We look for the share of Te replaced by Se at which the volume per atom of TaNbTe8 (P422) reaches 22.9 Å³, within 0.3 Å³, using PBEsol in the unnamed plane-wave code. The available settings are 0, 37.5, 50, 87.5 and 100 %, and runs are limited to these.

The first run, at 0 %, gives 28.7 Å³. Since the opening run used a limiting setting and its value was too high, only one side is left to try. Running 37.5 % next gives 26.1 Å³. Drawing a straight line through the last two points puts the target near 84 %. We run the closest available setting, 87.5 %, and get 22.8 Å³. This lies within the tolerance of the target, so the search ends after three runs.